# The transverse speed of sound across crystals that contain nitrogen and the search for a target value

Which of 15 crystals that contain nitrogen reaches a transverse speed of sound of 2.81 km/s within 0.20 km/s? We answer this by calculating each candidate in turn with GFN1-xTB in tblite. We start from the mean atomic mass, which the table gives for each candidate.

```
candidate   structure  mean atomic mass (u)
AlGa6As5N2         Cm                 60.57
B6PN5            P31m                 13.82
HfSi5N8          R-3m                 30.78
In4AsP2N        P-42m                 76.27
Al4As2PN          I-4                 37.84
ScGa5N6            R3                 39.80
Si5SnN8         F-43m                 26.51
B3P2N            Imm2                 18.06
V4CN3           Pm-3m                 32.23
HfSi4GeN8       F-43m                 33.97
B3AsPN             Cm                 25.39
B8P3N5             Cm                 15.59
Al4In4P7N          Cm                 49.88
B2PN            I-42d                 16.65
Al6As3P2N        P31m                 38.55
```

Among crystals that contain nitrogen, a higher mean atomic mass mostly goes with a lower transverse speed of sound, according to earlier results. The search uses this to pick the next candidate.

For B3P2N, the first candidate, we obtain a transverse speed of sound of 7.41 km/s. Since the value lies above the target, we choose a higher mean atomic mass and calculate Al4In4P7N (49.88 u), which gives 2.82 km/s. It is the crystal the search is after, so no further candidate is checked.